At which strain along [111] under uniaxial stress does the transverse strain of InSb (rock salt) reach -0.3 %, within 0.1 %? Calculations with PBEsol in VASP 6.6.1 answer this. Calculations are available only at the following settings: -1, -0.5, +0.5 and +1 %.

At -1 %, the first calculation gives 0.5 %. The value so far is too high. Since a crystal that is stretched in one direction usually shrinks across it, the next setting should lie on the side this indicates, so we try +0.5 %. It gives -0.2 %. This lies close enough to the target, and we stop here.